Finding the pressure that gives SiO2 (P3_121) the wanted minimum direct gap

Problem: at which pressure does the minimum direct gap of SiO2 (P3_121) reach 6.25 eV, to within 0.02 eV? We answer this with PBE calculations in VASP 6.6.1. Keep in mind that calculations are available only at 0, 3, 6 and 12 GPa, so the answer has to be one of these settings.

A first run at 3 GPa gives 6.15 eV. The value is below the target. With only one point we cannot yet tell the direction, so we try 6 GPa, which gives 6.26 eV. The result lies within the tolerance, and we are done.